### Choosing the share of S replaced by Te that gives CuInS2 (I-42d) a wanted lattice parameter c

At which share of S replaced by Te does the lattice parameter c of CuInS2 (I-42d) come to 12.15 Å, within 0.07 Å? This is answered with calculations in SIESTA 5.4.2, using PBEsol. The only settings that can be computed are 0, 25, 50, 75 and 100 %.

The first run is at 50 %. It gives 11.77 Å. This is too low. With one run, the right direction is unknown. The second run uses 75 %. Its result is 12.10 Å. The result lies within the tolerance. The search took two runs in total.